**The density of Y2HfGeO7 (Cm) as a function of the pressure**

Which pressure brings the density of Y2HfGeO7 (Cm) to 6.83 g/cm³, within 0.02 g/cm³, was established by successive r2SCAN calculations with the unnamed code. Calculations are available only at 0, 2.5, 5, 7.5 and 10 GPa, so the search is confined to these settings.

The search begins at 2.5 GPa, where the value is 6.72 g/cm³. Because pressure raises the density, a result that is too low points to the side of the range where 5 GPa lies, and the run at that setting gave 6.84 g/cm³. That result falls within the tolerance, which brought the search to an end.